At which share of W replaced by Nb does the lattice parameter a of Ta3W5 (Pmmm) come to 3.214 Å, within 0.005 Å? We find out with r2SCAN in VASP. We can run the calculation only at 0, 20, 60, 80 and 100 %.

The search starts at 100 %, with a result of 3.306 Å. The first run used a setting at one end of the range and gave a value that is too high. Only settings on one side remain. The next run therefore uses 60 %, which gives 3.261 Å.

The last two runs give a linear estimate of about 18 %. We choose 20 %, the closest setting, and find 3.225 Å. A straight line through the last two runs reaches the target at about 8 %. The nearest available setting is 0 %. It gives 3.211 Å. That is close enough to 3.214 Å, and we stop here after four runs.